# Which of the crystals of space group Cm has the wanted mean nearest-neighbour distance

Which of 10 crystals of space group Cm has a mean nearest-neighbour distance of 1.8592 Å, within 0.0300 Å? The mean nearest-neighbour distance is calculated for one candidate at a time. The calculations use PET-MAD-S 1.6 in UPET 0.3.1.

Each candidate comes with a known mean atomic mass. The values are listed here.

\begin{tabular}{lr}
\hline
candidate & mean atomic mass (u) \\
\hline
Al2In4SbAs5 & 84.1 \\
Mo2AsP3 & 60.0 \\
Al5In2Sb3AsP3 & 64.1 \\
TaVSb2O10 & 45.4 \\
Al3Ga3Bi2Sb3As & 95.7 \\
Mg7Te5SeS & 65.7 \\
Al3In2Sb2As3 & 77.9 \\
Ga3InP4 & 56.0 \\
Cd3TeSe2 & 103.8 \\
GaBPN & 31.4 \\
\hline
\end{tabular}

Earlier results for crystals of space group Cm show a trend. Those with a higher mean atomic mass mostly have a larger mean nearest-neighbour distance. This guides the choice.

The first candidate is Cd3TeSe2. Its mean nearest-neighbour distance comes out at 2.6867 Å. Too high. The next candidate needs a lower mean atomic mass. That is TaVSb2O10, at 45.4 u. Its result is 1.8619 Å. This crystal meets the target of 1.8592 Å. The search is complete.